Runs with PET-MAD-S 1.6 in UPET are used to find the biaxial strain in the (001) plane at which the volume per atom of Si11Sn (C222) equals 16.401 Å³ within 0.030 Å³. Calculations are available only at the following settings: -1.5, -0.75, 0, +0.75 and +1.5 %.

Starting at −1.5 %, the run gives 16.123 Å³.

So far the result is too low. It is known that stretching a crystal usually gives it more volume. The search therefore continues with 0 % and obtains 16.400 Å³.

The result is close enough to the target of 16.401 Å³, and the search stops here.